At which strain along [010] under uniaxial stress does the volume per atom of CoRu3Mo2 (Cm) come to 14.01 Å³, within 0.01 Å³? Calculations with PBE in VASP answer this. Only the settings 0, +0.8, +1.6 and +2.4 % are available for this search.

The initial setting is +0.8 %, and the result is 13.96 Å³. The current value is too low. It is known that stretching a crystal usually gives it more volume. This points the search to +2.4 %, and the run there gives 14.05 Å³. A linear estimate from the last two runs puts the target near +1.69 %. The run at +1.6 %, the closest setting available, gives 14.01 Å³. This meets the target: +1.6 % gives 14.01 Å³, after three runs.

The table that follows collects the runs described above in chronological order.

```
strain (%)  volume per atom (Å³)
0.8                        13.96
2.4                        14.05
1.6                        14.01
```